### Matching a target maximum zone-centre phonon frequency without LO shift within crystals that contain tellurium

Among 16 crystals that contain tellurium, I searched for one with a maximum zone-centre phonon frequency without LO shift of 455.28 cm⁻¹, to within 10.00 cm⁻¹, calculating candidates one by one with PBEsol in GPAW 26.7.0.

From earlier calculations I already have the mean nearest-neighbour distance for every candidate, listed below.

| candidate | structure | mean nearest-neighbour distance (Å) |
|---|---|---|
| MgZn2BeTe4 | P3m1 | 2.5752 |
| CaCu2Te2 | P-3m1 | 2.7056 |
| ZnTeO4 | F-43m | 1.8182 |
| K2TeBr3Cl3 | R3m | 2.8250 |
| KAg2SbTe4 | I-42m | 2.8355 |
| Hg3Te2S | I-4m2 | 2.7037 |
| GeSn2Te2S | P3m1 | 2.8804 |
| HfSnTe4 | I-4 | 2.7342 |
| Ge2TeS | R3m | 2.7050 |
| LiSbTe2 | P-42_1m | 2.8660 |
| BaTeSe | Fmmm | 2.8789 |
| MgZnTe2 | P-4m2 | 2.6758 |
| WSnTe8 | P422 | 2.8472 |
| ZrMoTe8 | P422 | 2.8329 |
| Au2HgSiTe3S | Cm | 2.4567 |
| Na2CdSnTe4 | I-42m | 2.9527 |

In earlier results for crystals that contain tellurium, the mean nearest-neighbour distance and the maximum zone-centre phonon frequency without LO shift mostly move in opposite directions, with a larger mean nearest-neighbour distance usually meaning a lower maximum zone-centre phonon frequency without LO shift. This guides my choice.

Starting with Na2CdSnTe4, I obtain a maximum zone-centre phonon frequency without LO shift of 190.02 cm⁻¹.

Too low, so I move to a smaller mean nearest-neighbour distance and pick MgZn2BeTe4 (2.5752 Å). The result is 460.50 cm⁻¹.

This crystal meets the target within the tolerance, and I stopped after two runs.